# Tuning Mg3ZnO4 (P4/mmm) to a set band gap through the pressure

The band gap of Mg3ZnO4 (P4/mmm) depends on the pressure. Which pressure gives 2.755 eV, within 0.030 eV? PBEsol calculations in VASP are used to find out. Runs are available only at 0, 5, 10 and 20 GPa.

The first run is at 0 GPa. It gives 2.549 eV.
Since the first value was too low and came from an end setting, the search can only move one way. It moves to 10 GPa, which gives 2.843 eV.
By a straight line through the last two results, the target lies near 7.0 GPa. So the next run is at 5 GPa. It gives 2.702 eV.
Settings 5 GPa and 10 GPa bracket the target of 2.755 eV. Both miss the tolerance. 5 GPa comes closest, with 2.702 eV. The target would be reached at about 6.9 GPa on a straight line between them.